Search for a chosen extinction coefficient at 193 nm among crystals that contain germanium

The search looks among 11 crystals that contain germanium for one with an extinction coefficient at 193 nm of 2.581, within 0.090. Each candidate is calculated in turn with PBEsol in VASP. For each candidate, the band gap was calculated earlier. These values appear below.

```
candidate	structure	band gap (eV)
HfGeO3	cubic perovskite	1.5
Sr2SiGeO6	P4/mmm	1.2
GeSnO3	cubic perovskite	1.7
ZnCu2GeS4	I-4	0.7
MgBeGe2P4	I-4	1.1
GePbP2	I-42d	0.0
NiIrGe2	P2_1/c	0.0
ZrGe2SnO6	P4/mmm	1.4
MgBe3Ge4P8	C2	0.9
Zn2GeO4	I-42d	1.9
Cu2HgGeTe4	I-42m	0.0
```

In crystals that contain germanium, the band gap and the extinction coefficient at 193 nm mostly move in opposite directions, as earlier results show. Those with a larger band gap thus tend to have a lower extinction coefficient at 193 nm. This guided the search.

The first candidate is GeSnO3. Its extinction coefficient at 193 nm is 1.315. This lies below the target. A smaller band gap is needed. MgBe3Ge4P8 has 0.9 eV and gives 2.746. The last two results define a straight line. It reaches the target near a band gap of 1.0 eV. MgBeGe2P4, with 1.1 eV, is closest. It yields 2.618. This is the crystal that was looked for. No further crystals were checked.